The question was at which biaxial strain in the (0001) plane the strain normal to the plane of LaGa2 (P6/mmm) comes to 1.1 %, within 0.1 %. We answered it with PBEsol calculations in SIESTA. The accessible settings are restricted to -1.5, -0.75, +0.75 and +1.5 %.

The initial run at -0.75 % resulted in 0.5 %.

So far the result is too low. It is known that a crystal that is stretched in a plane usually gets thinner across it. The search therefore moves to -1.5 %. There the value is 1.1 %. This meets the tolerance. In total, the search required two runs.